# Among crystals of space group P-3m1, one crystal with the wanted volume per atom

Among 12 crystals of space group P-3m1, a crystal is sought whose volume per atom is 23.904 Å³, within 0.700 Å³. Each candidate is calculated in turn with LDA, using VASP. Each candidate's mean atomic mass is known beforehand and given in the table.

```
candidate,mean atomic mass (u)
BaSrPt2As2,127.49
Pb3TeSe2,151.19
Ti4V2CN,39.92
ReW2O9,58.16
ZnPtSb2,126.00
RbFeMo2O8,38.43
Ba3SrTa2O9,67.03
BaSi2,64.50
SiSnSe4,77.11
ZrHfN2,74.43
Zr2HfS6,61.48
AlGa2N3,34.74
```

The choice is guided by earlier results for crystals of space group P-3m1: in these, a higher mean atomic mass mostly accompanies a larger volume per atom.

First, Ba3SrTa2O9 is calculated, giving 14.978 Å³. The value lies below the target. The next candidate has a higher mean atomic mass: ZnPtSb2, at 126.00 u, which gives 20.849 Å³. Since the result is too low, BaSrPt2As2 is chosen next for its higher mean atomic mass of 127.49 u. The result is 23.753 Å³. This crystal is the one sought, and the search ends here.